Which of 14 crystals that contain tungsten has a formation energy of -0.1447 eV/atom, within 0.0200 eV/atom? I calculate the formation energy candidate by candidate with PET-OMAD-S in UPET.

Before starting, I collect the known mean nearest-neighbour distance of each candidate from earlier calculations in a table.

| candidate | structure | mean nearest-neighbour distance (Å) |
|---|---|---|
| Ta4WMoC6 | P3m1 | 2.198 |
| ZrW2 | cubic Laves | 2.835 |
| WMo | Pmm2 | 2.720 |
| WMo2 | Cmmm | 2.717 |
| Ti2W5 | Fmmm | 2.718 |
| Ti2Pd3WGe3 | Amm2 | 2.523 |
| Ti2W3 | I4/mmm | 2.713 |
| Al2W3Mo3 | R32 | 2.540 |
| TiTa4WC6 | P3m1 | 2.193 |
| TaWMo2 | P2/m | 2.728 |
| TaW6 | Fmmm | 2.727 |
| W2MoN3 | P3m1 | 1.977 |
| CuW3 | P2/m | 2.603 |
| W3Mo3B2P2 | Amm2 | 2.282 |

Among crystals that contain tungsten, a larger mean nearest-neighbour distance has mostly gone with a higher formation energy in earlier results. I let this guide my choice. My first calculation is for WMo. It gives -0.0035 eV/atom. The last value is too high. I continue with Al2W3Mo3, whose mean nearest-neighbour distance of 2.540 Å is smaller, and get -0.1387 eV/atom. The target of -0.1447 eV/atom is met by Al2W3Mo3, with -0.1387 eV/atom. This concludes the search after two runs.